**Matching of a target electron affinity within a set of films with (110) faces**

An electron affinity of 4.02 eV, within 0.10 eV, is sought among 10 films with (110) faces. For this purpose, the candidates are calculated individually with GPAW at the r2SCAN level.

Values of band gap from earlier calculations are given below for all candidates.

| candidate | crystal structure | film | band gap (eV) |
|---|---|---|---|
| ZnTe(110) | zinc blende | 8.6 Å | 2.338 |
| CuInS2(110) | I-42d | 5.8 Å | 1.195 |
| BAs(110) | zinc blende | 11.8 Å | 0.432 |
| Cs2IBr(110) | P4/mmm | 6.2 Å | 4.427 |
| Ba2S3(110) | I4_1md | 6.2 Å | 2.007 |
| CdSnAs2(110) | I-42d | 6.5 Å | 0.554 |
| Ga2GeS(110) | I-42d | 11.9 Å | 1.184 |
| NaI(110) | rock salt | 11.3 Å | 3.888 |
| CdSe(110) | zinc blende | 6.5 Å | 1.849 |
| AlP(110) | zinc blende | 7.7 Å | 1.806 |

Earlier results for films with (110) faces show that those with a larger band gap mostly have a smaller electron affinity. This was used to guide the choice of candidates. The calculation for NaI(110), chosen as the first candidate, gives 1.93 eV. As the value falls short of the target, a candidate with a smaller band gap is chosen, namely AlP(110) (1.806 eV), which yields 4.22 eV. The straight line through the latest two results reaches the target near a band gap of 1.988 eV. Ba2S3(110), whose band gap of 2.007 eV is the closest of the remaining candidates, is calculated next and gives 2.12 eV. Since the value is too low, the search moves to a smaller band gap. For CdSe(110), with 1.849 eV, 4.03 eV is obtained. This is within the tolerance of the target, 4.02 eV, and this crystal is therefore identified as the one sought. The search ended after four runs.